Among 10 crystals that contain aluminium, one is sought whose elastic constant C44 equals 24 GPa to within 3 GPa. Calculations with MACE-MPA-0 in MACE are made for a single candidate at a time. The candidates and their formation energy, as obtained in earlier calculations, are tabulated below.

```
candidate   structure  formation energy (eV/atom)
AlGa3PN3         P3m1                      −0.546
BaZrAl2O6      P4/mmm                      −2.958
TiAlCoNi         P4mm                      −0.539
AlIn2As2N        P3m1                      −0.085
AlInCO         P6_3mc                      −0.638
ScZn2Al3O8       R-3m                      −2.805
AlCo2Mo       Heusler                      −0.209
AlNi3Bi         P-6m2                      −0.014
ZrHfAlN3         P3m1                      −1.470
TiAlCuIr        F-43m                      −0.648
```

The choice is guided by earlier results for crystals that contain aluminium, in which a higher formation energy usually accompanies a lower elastic constant C44. The search starts with BaZrAl2O6, which gives 126 GPa. The result lies above the target. The next choice, AlIn2As2N, has a higher formation energy of −0.085 eV/atom and gives 22 GPa. The result is within tolerance of the target, which identifies this as the crystal sought.